## Screening crystals of space group P6_222 for a target minimum direct gap

This search looks among 10 crystals of space group P6_222 for a minimum direct gap of 7.44 eV within 0.30 eV. Candidates are taken one by one, and each is calculated with HSEsol in VASP. All calculations start from structures previously relaxed with PBEsol. The table gives the known mean atomic mass of every candidate.

```
candidate  mean atomic mass (u)
MoSi2                        51
CO2                          15
GeO2                         35
SiSe2                        62
SiS2                         31
TiO2                         27
SiO2                         20
CrSi2                        36
SnO2                         50
WSi2                         80
```

We can use a trend from earlier results for crystals of space group P6_222: those with a higher mean atomic mass mostly show a smaller minimum direct gap.

The first candidate is TiO2, and its minimum direct gap comes out as 5.10 eV. This is too low, so we move to a crystal with a lower mean atomic mass: CO2, with 15 u. It gives 8.55 eV. A linear estimate from the last two results places the target near a mean atomic mass of 19 u. The nearest remaining candidate is SiO2 (20 u), which yields 7.55 eV. The result is within the tolerance, so this is the crystal we were looking for.